Searching films that contain phosphorus for a given electron affinity

Question: which of 11 films that contain phosphorus has an electron affinity of 1.95 eV, within 0.10 eV? The electron affinity is calculated with PBEsol in Quantum ESPRESSO 7.5, one candidate at a time. Known mean nearest-neighbour distances of the candidates, from earlier calculations:

| candidate | crystal structure | film | mean nearest-neighbour distance (Å) |
|---|---|---|---|
| AlInP2(11-20) | R3m | 6.0 Å | 2.3886 |
| Al4As3P(10-10) | – | 14 Å, P at the surface | 2.3964 |
| AlP(11-20) | wurtzite | 7.7 Å | 2.3238 |
| BaSrPI(11-20) | R3m | 9.2 Å | 3.0325 |
| CaLiP(10-10) | P-62m | 12.0 Å | 2.6746 |
| AlInAsP(11-20) | R3m | 6.1 Å | 2.4291 |
| BP(110) | zinc blende | 16.0 Å | 1.9371 |
| GaTlAsP(11-20) | P3m1 | 4.1 Å | 2.3940 |
| Al2SbP(110) | – | 9 Å, P at the surface | 2.4470 |
| AlGa2In2P5(11-20) | R3m | 6.0 Å | 2.3752 |
| In5As4P(11-20) | R3m | 4.3 Å | 2.5592 |

Earlier results for films that contain phosphorus show that those with a larger mean nearest-neighbour distance mostly have a smaller electron affinity. This guides the choice.

For AlInAsP(11-20), the first candidate, the electron affinity is 4.88 eV. The result is above the target. A larger mean nearest-neighbour distance is needed, so BaSrPI(11-20) (3.0325 Å) comes next and gives 1.97 eV. That is the crystal we were looking for, found after two runs.